AlGaIn2S6 (P-6m2): finding the pressure that gives a chosen volume per atom

Using MACE-MPA-0 in MACE, I searched for the pressure that brings the volume per atom of AlGaIn2S6 (P-6m2) to 21.193 Å³, within 0.030 Å³. The settings are limited to 0, 1, 2 and 3 GPa, so any run has to use one of them.

The search began at 2 GPa, with a result of 20.732 Å³. The current value is too low. Pressure lowers the volume per atom, so I chose 0 GPa as the next setting. It gave 21.211 Å³.

Since this lies within the tolerance, no further runs were needed. The search took two runs in total. By interpolating between the runs, I place the exact target of 21.193 Å³ at about 0.08 GPa.